**Locating a crystal with a given electron affinity among films that contain sulfur**

Which of 14 films that contain sulfur has an electron affinity of 3.5 eV, within 0.1 eV? This is found by calculations with HSE06 in VASP, one candidate at a time. Relaxation of the structures was done beforehand, with PBE. Values of band gap from earlier calculations are available for all candidates. They are shown here.

| candidate | crystal structure | film | band gap (eV) |
|---|---|---|---|
| CuInS2(110) | I-42d | 5.9 Å | 1.976 |
| ZnAlInS4(11-20) | R3m | 9.9 Å | 2.288 |
| Al2CS(11-20) | R3m | 6.9 Å | 1.914 |
| TiS2(001) | Fd-3m | 9.8 Å | 0.944 |
| Pb3TeSeS(11-20) | P3m1 | 6.6 Å | 1.176 |
| SnPbSeS(11-20) | R3m | 6.4 Å | 0.846 |
| CdZnS2(10-10) | P6_3mc | 3.5 Å | 3.136 |
| Pb3SeS2(100) | C2/m | 12.9 Å | 1.579 |
| AlCuS2(110) | I-42d | 9.4 Å | 2.579 |
| Ba2S3(110) | I4_1md | 6.5 Å | 2.703 |
| SnS(010) | Pnma | 10.1 Å | 1.375 |
| LaCuSO(11-20) | P-6m2 | 4.0 Å | 3.236 |
| NaScTeS(11-20) | R3m | 6.0 Å | 1.909 |
| ZnS(11-20) | R3m | 5.8 Å | 3.815 |

For films that contain sulfur, earlier results indicate that a larger band gap mostly goes with a smaller electron affinity. The candidates are chosen with this in mind.

1. The first candidate is SnS(010). Its electron affinity comes out as 4.1 eV.
2. The result is too high. A larger band gap is therefore sought. Al2CS(11-20) is chosen (1.914 eV), and it gives 3.4 eV.

The target of 3.5 eV is met by this crystal. The search stops here.